The question is at which pressure the lattice parameter b of YScSb4 (Amm2) comes to 4.296 Å, within 0.002 Å. It was answered by calculations with PBE using VASP. Only the values 0, 0.5, 1 and 1.5 GPa can be sampled in the calculations.

The calculation at 0.5 GPa, the first of the series, gave 4.303 Å. Because pressure usually shortens the lattice parameters, a value that is too high indicates on which side the next setting should lie. Accordingly, 1 GPa was tried, with a result of 4.292 Å. Between 0.5 GPa and 1 GPa, two neighbouring settings, the target of 4.296 Å is passed, but neither result lies within the tolerance. The nearer one belongs to 1 GPa and amounts to 4.292 Å. On a straight line between the two, the target would be reached at about 0.82 GPa.